The question is which of 11 crystals that contain niobium has a phonon-limited resistivity at 300 K of 5.08 μΩ cm, within 1.00 μΩ cm. I calculate the phonon-limited resistivity at 300 K with r2SCAN in the unnamed code, one candidate at a time. I collected the Drude plasma energy of the candidates from earlier calculations in the following table.

| candidate | Drude plasma energy (eV) |
|---|---|
| Nb3Cu2 (I4/mmm) | 5.0 |
| NbMo5 (P4/mmm) | 7.6 |
| Ta2NbCN2 (P-6m2) | 3.9 |
| NbAlC2 (R-3m) | 4.6 |
| NbVMo2 (P4/mmm) | 8.0 |
| NbAl (I4_1/amd) | 4.5 |
| ZrNbN2 (P-6m2) | 4.2 |
| Nb2C (Pnnm) | 3.8 |
| Nb3W (Fm-3m) | 8.6 |
| TiNbB (P3m1) | 3.4 |
| Nb2C (CdI2 type) | 3.1 |

Earlier results for crystals that contain niobium show that those with a higher Drude plasma energy mostly have a lower phonon-limited resistivity at 300 K. This relation guides the choice among the candidates.

1. First run: TiNbB, giving 36.80 μΩ cm.
2. Since the result is above the target, I picked a crystal with a higher Drude plasma energy: NbVMo2, at 8.0 eV. It gives 5.38 μΩ cm.

That is within tolerance of the target, so this is the crystal the search was for.